Which of 8 crystals that contain carbon has a shear modulus of 110 GPa, within 4 GPa? The candidates are calculated one by one with PET-OMat-S in UPET.

For each candidate, the formation energy has been obtained in earlier calculations. These values are as follows.

\begin{tabular}{lrr}
\hline
candidate & structure & formation energy (eV/atom) \\
\hline
Si7Ge2C & R3m & 0.210 \\
Ge2Sn5C3 & Imm2 & 0.614 \\
VSi5SnC5 & Cm & 0.203 \\
Mn6AlCuC2 & P4/mmm & -0.117 \\
Hf2TiCN2 & Imm2 & -1.544 \\
Ti4AlGeC2 & P-6m2 & -0.787 \\
HfV3C4 & C2/m & -0.534 \\
Ta2NbC3 & I4/mmm & -0.603 \\
\hline
\end{tabular}

For crystals that contain carbon, earlier results indicate that the shear modulus is mostly lower where the formation energy is higher. The choice of the next candidate follows this.

A first calculation for Hf2TiCN2 yields 157 GPa. With the value too high, Ti4AlGeC2 is chosen next for its higher formation energy of -0.787 eV/atom. Its result is 109 GPa. The search is complete, since this crystal meets the target, 110 GPa.